**Screening crystals that contain oxygen for a target minimum direct gap**

One of 14 crystals that contain oxygen is wanted with a minimum direct gap of 0.745 eV, within 0.100 eV. Candidates are calculated one at a time with PBEsol, using the unnamed code. For every candidate, the formation energy is known from previous calculations, as the following table shows.

```
candidate,structure,formation energy (eV/atom)
Na2Cu2MoO6,C2/m,-1.38
TiZn2PbO6,R3,-1.75
MgIn2O4,spinel,-1.93
TaNbGa2O8,P2,-2.45
MgHfO3,P4mm,-2.87
Y2Si2O7,P2_1/m,-3.30
SrCa4O5,C2/m,-2.98
K4ZrCO6,Imm2,-2.04
WTeO6,R-3,-1.52
ZnGa2O4,spinel,-1.86
HfTiO4,Pmc2_1,-3.20
ZrSiO4,P2_1/c,-2.99
SiSn2PbO8,Cmmm,-1.70
LaYAl2O6,Imm2,-3.39
```

For crystals that contain oxygen, previous calculations show that those with a higher formation energy usually have a smaller minimum direct gap, and the search makes use of this trend.

1. For MgHfO3, the first crystal tried, the result is 2.335 eV.
2. That is too high, so the next candidate should have a higher formation energy: K4ZrCO6, with −2.04 eV/atom. It gives 3.488 eV.
3. Contrary to the rule of thumb, K4ZrCO6 lands further from the target, a reminder that the formation energy does not tell the whole story. The search continues from here. Since the value is above the target, the search moves to a crystal with a higher formation energy, namely Na2Cu2MoO6 (−1.38 eV/atom), which gives 0.791 eV.

This is within the tolerance of the target value, so this crystal is the answer.